At which thickness of a film with (11-20) faces does the density of states near the Fermi level of TaWC (P3m1) come to 0.82 states/eV per atom, to within 0.01 states/eV per atom? We answer this question with PBE calculations in GPAW. The crystal structures used here had previously been relaxed with PBEsol. Only the settings 4.6, 6.1, 7.7 and 9.2 Å may be used for runs. Intermediate values are not accessible.

A first calculation at 9.2 Å gives a value of 0.66 states/eV per atom.

The first run was placed at one end of the range of settings, and its result came out too low. Only settings on one side are left to try, so the search moves to 6.1 Å, which gives 0.72 states/eV per atom.

Since the last step moved toward the target without reaching it, we continue to 4.6 Å, where the result is 0.82 states/eV per atom.

The result is within the tolerance, so the target of 0.82 states/eV per atom is met and no further runs are needed.